## Strain along [100] under uniaxial stress as a means of setting the minimum direct gap of Ba2HfTiO6 (P4/mmm)

The question taken up next concerns Ba2HfTiO6 (P4/mmm): which strain along [100] under uniaxial stress gives it a minimum direct gap of 2.687 eV, to within 0.010 eV? It is settled by calculations with r2SCAN+D3(BJ) in the unnamed code. Calculations are available at -3.6, -2.4, -1.2 and 0 % and at no other settings.

The search opens with a run at 0 %, which gives 2.881 eV. Too high a value from the first run, made at the end of the available range, leaves only one direction open. The next run therefore uses -2.4 % and gives 2.771 eV.

A straight line through the last two runs reaches the target at about -4.2 %. The nearest available setting is -3.6 %, which gives 2.685 eV. Here the result agrees with the target of 2.687 eV to within the tolerance, and the search closes after three runs.